**Searching crystals with the wurtzite structure for a wanted value of minimum direct gap**

The exercise asked which of 8 crystals with the wurtzite structure had a minimum direct gap of 1.563 eV, within 0.090 eV. The minimum direct gap was calculated with PW91 in GPAW 26.7.0, one candidate at a time.

Earlier calculations had given the volume per atom for every candidate. These values are collected in the following table.

| candidate | volume per atom (Å³) |
|---|---|
| SiGe | 22.02 |
| CdS | 25.81 |
| CdTe | 35.80 |
| AlN | 10.67 |
| CdSe | 29.47 |
| MgTe | 34.27 |
| GaN | 12.11 |
| BP | 11.77 |

The choice was guided by earlier results for crystals with the wurtzite structure: among them, a larger volume per atom mostly came with a smaller minimum direct gap. Starting with CdSe, we found a minimum direct gap of 0.520 eV. The value lay below the target, so the search moved to a smaller volume per atom. For SiGe, with 22.02 Å³, the calculation gave 0.372 eV. The result for SiGe moved away from the target, against the rule of thumb, so volume per atom was not all that counted. The search went on. Since the value was below the target, the search moved to a smaller volume per atom with GaN, at 12.11 Å³, which gave 1.621 eV. This crystal fell within the tolerance, so the search was complete after three runs.